A target volume per atom among crystals of the CsCl type

The aim of this search is to find which of 13 crystals of the CsCl type has a volume per atom of 27.96 Å³, within 1.00 Å³. The volume per atom is calculated with PBE0 in VASP 6.6.1 for one candidate at a time.

The following table gives the mean atomic mass of each candidate, which is known beforehand.

```
candidate	mean atomic mass (u)
BAs	42.87
GaF	44.36
ZnCu	64.46
CsH	66.96
HfGe	125.56
MnSi	41.51
BaTe	132.47
ZnO	40.69
NaI	74.95
SnO	67.35
CsI	129.91
AlRu	64.03
CaSe	59.52
```

Earlier results for crystals of the CsCl type indicate that a higher mean atomic mass mostly goes together with a larger volume per atom. The choice of candidates was based on this. The first calculation is made for NaI and gives 32.98 Å³. With the result too high, CaSe is chosen next for its lower mean atomic mass of 59.52 u. It gives 24.01 Å³. A linear estimate from the two most recent results places the target near a mean atomic mass of 66.31 u. Among the crystals left, CsH, with 66.96 u, is closest and yields 27.72 Å³. The result agrees with the target of 27.96 Å³ within the tolerance, and the search among the crystals ends here.